At which biaxial strain in the (111) plane does the minimum optical phonon frequency of C (diamond) come to 1309 cm⁻¹, within 4 cm⁻¹? Calculations with r2SCAN+D3(BJ) in VASP are used to answer this. Calculations are available only at the following settings: -1, -0.5, +0.5 and +1 %.

The search begins at +1 %, which gives 1297 cm⁻¹. The search proceeds to −0.5 % and obtains 1334 cm⁻¹. This follows from the first run, made at the edge of the range, having returned too low a value, which left only one side to explore. On a straight line through the two latest runs, the target falls at about +0.51 %. At +0.5 %, the nearest setting, the value is 1315 cm⁻¹. Neither +0.5 % nor +1 %, which are neighbouring settings, gives a result within the tolerance, although the target of 1309 cm⁻¹ lies between their values. The better of the pair is +0.5 %, giving 1315 cm⁻¹. Interpolating linearly, the target would be met at about +0.67 %.